Our target is a mean nearest-neighbour distance of 2.623 Å for TaSe2 (single layer), with a tolerance of 0.001 Å. The setting we vary is the biaxial strain in its plane, and each run uses PBE in GPAW 26.7.0. The available settings are -1.2, 0, +1.2 and +2.4 %. Calculations at any other setting cannot be requested.

The search begins with a run at 0 %, which gives 2.613 Å.

The current value is too low. Since stretching a crystal usually moves its atoms apart, the next setting has to lie on the side that corrects this, which is +2.4 %. It gives 2.634 Å.

Drawing a straight line through the last two results, we expect the target near +1.1 %. We run the closest available setting, +1.2 %, and get 2.623 Å.

This meets the target within the tolerance, and the search is complete after three runs.

Here is the full list of runs, kept in the same order as they were made.

```
strain (%),mean nearest-neighbour distance (Å)
0,2.613
2.4,2.634
1.2,2.623
```